### Elastic constant C12 across crystals of four elements: finding a crystal with a set value

Suppose an elastic constant C12 of 58.1 GPa is required, within 4.0 GPa. Which of 10 crystals of four elements provides it? We calculate candidates one at a time, using the unnamed code with PBE.

From earlier calculations we already have the formation energy for every candidate:

| candidate | structure | formation energy (eV/atom) |
|---|---|---|
| V2MnCoAs2 | R3m | -0.424 |
| AlGa2In2Sb5 | R3m | -0.124 |
| CaMgNb2P4 | P4/mmm | -0.620 |
| LaGaB2O6 | R3 | -2.536 |
| Zn2PbSe2S | P-3m1 | -0.429 |
| Zn2Cd4TeS5 | P3m1 | -0.634 |
| CaHfAl2O6 | P4/mmm | -2.868 |
| GaInBiP | R3m | -0.102 |
| Sc2AlBiO6 | R3 | -2.693 |
| Li2TaSbO6 | R3 | -2.160 |

Here we rely on earlier results for crystals of four elements, in which a higher formation energy mostly goes together with a lower elastic constant C12. The first candidate is Zn2Cd4TeS5, whose elastic constant C12 comes out as 38.9 GPa. To bring the value up, the next candidate has a lower formation energy: Li2TaSbO6 (-2.160 eV/atom). It returns 46.7 GPa. As the value falls short of the target, the next candidate should have a lower formation energy. This is LaGaB2O6, at -2.536 eV/atom, which gives 79.0 GPa. Here the search ends without a result. By the rule that guided it and the outcome of the three runs, the wanted formation energy lies between -2.536 eV/atom and -2.160 eV/atom. Since none of the untried candidates falls in that interval, there is nothing left to compute. The closest value obtained was 46.7 GPa, for Li2TaSbO6.